The question here is at which strain along [0001] under uniaxial stress the density of CoCu2Pd3Sn6 (P-3m1) reaches 9.056 g/cm³, within 0.005 g/cm³. We answer it with PBEsol calculations in the unnamed code. The available settings are limited to -3, -2, -1 and 0 %.

Our first try is at 0 %, which gives 9.028 g/cm³.

Our current value is too low, and stretching a crystal usually lowers its density. The search therefore moves to -2 %, which gives 9.088 g/cm³.

A straight line through the last two runs reaches the target at about -0.9 %. The nearest setting available is -1 %, which gives 9.056 g/cm³.

This lies within the tolerance around the target of 9.056 g/cm³, and the search stops after three runs.